Calculations with PBEsol, run in VASP, were set up to find the share of Te replaced by Se at which the Young's modulus of ZnCd3Te3S (Amm2) reached 45 GPa, give or take 1 GPa. Only a fixed set of settings was available for the simulations: 0, 33.3, 66.7 and 100 %.

Starting at 33.3 %, the calculation returned 41 GPa. Since the result fell short and a single run said nothing about the direction, 0 % was tried next. It gave 40 GPa.

Since the last step had gone the wrong way, a run at 66.7 %, on the opposite side, followed. It gave 44 GPa. The value was within the tolerance of the target, which ended the search after three runs.